Calculations with PBEsol in VASP were used to find the biaxial strain in the (11-20) plane giving Mn3Ir (P6_3/mmc) a volume per atom of 11.292 Å³, within 0.020 Å³. No runs were possible between or beyond the listed settings, which were -0.8, 0, +0.8 and +1.6 %.

The first run, at +1.6 %, gave 11.512 Å³. The value so far was too high. Since stretching a crystal usually gives it more volume, the next run used +0.8 %, which gave 11.395 Å³.

From the last two runs, a linear estimate pointed to about +0.10 %. At 0 %, the nearest setting available, the result was 11.281 Å³. This was close enough to 11.292 Å³, and the search was closed after three runs.